**Finding the biaxial strain in the (001) plane that gives TiSi2C3 (I-4m2) a chosen transverse speed of sound**

For TiSi2C3 (I-4m2), which biaxial strain in the (001) plane gives a transverse speed of sound of 5.086 km/s? Within 0.010 km/s is close enough. Calculations with PBEsol in Quantum ESPRESSO 7.5 will tell. Only a fixed set of settings is allowed: 0, +1, +2 and +3 %.

A first calculation at 0 % gives 4.859 km/s. The first setting was the outermost one available. Its value was too low. So the remaining choices all lie on one side. We try +2 % next and obtain 5.088 km/s.

This meets the target of 5.086 km/s. We stop here. Between the runs, interpolation gives about +1.98 % for exactly 5.086 km/s.